Among 13 crystals of space group P-6, one is to be found whose longitudinal speed of sound equals 7.261 km/s within a tolerance of 0.100 km/s. The candidates are calculated one after another, with MACE-MPA-0 in MACE 0.3.16.

The table below lists the volume per atom of the candidates, taken from earlier calculations.

| candidate | volume per atom (Å³) |
|---|---|
| HfTa2N3 | 11.7 |
| Pd4SiGe | 15.0 |
| HfMoCN | 11.9 |
| LiMgPt4 | 15.2 |
| Hf3Rh3Si2Ge | 16.1 |
| TaNb5N6 | 11.5 |
| Y3Al3NiPd2 | 19.8 |
| Pd3Ir3Si2Ge | 14.5 |
| Hf3Ge3N8 | 14.8 |
| Co6SiGeSn | 12.7 |
| Ti3Co3SiGe2 | 13.5 |
| LaY3Cl12 | 25.7 |
| Hf3Co3Si2Ge | 14.8 |

For crystals of space group P-6, earlier results indicate that the longitudinal speed of sound is mostly lower where the volume per atom is larger. This trend is used in choosing the next candidate.

The search is begun with HfMoCN, for which 5.523 km/s is obtained.

This is too low, so a crystal with a smaller volume per atom is taken next: TaNb5N6, whose volume per atom is 11.5 Å³. It gives 7.255 km/s.

Since the target of 7.261 km/s is met within the tolerance, this crystal is taken as the answer.